### Which of the crystals of space group Pmm2 that contain germanium has the wanted minimum optical phonon frequency

Among 10 crystals of space group Pmm2 that contain germanium, one with a minimum optical phonon frequency of 87.53 cm⁻¹, within 2.00 cm⁻¹, is sought. Calculations with MACE-MPA-0 in MACE 0.3.16 are run one candidate at a time.

We start from known values of the bulk modulus. Earlier calculations give them for all candidates, as listed below.

| candidate | bulk modulus (GPa) |
|---|---|
| Ge2SnPb | 37.47 |
| Ni3Si2Ge | 167.43 |
| SiGeSn2 | 51.22 |
| SiGe2Pb | 49.10 |
| TiTaGe2 | 149.13 |
| NiIrSiGe | 147.46 |
| Pd2SiGe | 122.85 |
| Ge2SnPb3C2 | 59.41 |
| Ni2SiGe | 156.77 |
| NaAgGeO3 | 56.09 |

Earlier results for crystals of space group Pmm2 that contain germanium show a trend. Those with a higher bulk modulus mostly have a higher minimum optical phonon frequency. We use this to guide the choice.

For Ni2SiGe, the first candidate, the calculated minimum optical phonon frequency is 117.21 cm⁻¹. This is too high, so the next candidate has a lower bulk modulus: Pd2SiGe, with 122.85 GPa. It gives 88.86 cm⁻¹. This matches the target of 87.53 cm⁻¹. The search stops with this crystal.